This section determines the biaxial strain in the (0001) plane at which the band gap of MoTeS (R3m) reaches 0.65 eV, within 0.02 eV. The question is answered by calculations with G0W0@PBE in VASP 6.6.1. The atomic positions and cell shapes were taken from earlier relaxations carried out with PBE+D3(BJ). The set of permitted settings comprises -3, -1.5, 0, +1.5 and +3 % and nothing beyond these.

A first calculation is carried out at +1.5 % and returns 0.62 eV. The value falls short of the target, but one run gives no indication of the direction to take. A second run at 0 % gives 0.66 eV. The value falls within the accepted tolerance, which brings the search to an end after two runs. Interpolating between the calculated points, the target of exactly 0.65 eV would be reached at approximately +0.38 %.